At which pressure does the lattice parameter b of HfTiS2O2 (Cmmm) reach 8.5802 Å, within 0.0100 Å? This section answers the question with PBE calculations in CP2K 2026.2. Calculations are available only at 0, 4, 8, 12 and 16 GPa.

Beginning at 8 GPa, the calculation returns 8.5135 Å.

So far the value is too low. It is known that pressure usually shortens the lattice parameters. The next run accordingly used 4 GPa and obtained 8.5788 Å.

This satisfies the tolerance around the target 8.5802 Å, and the search concludes after two runs.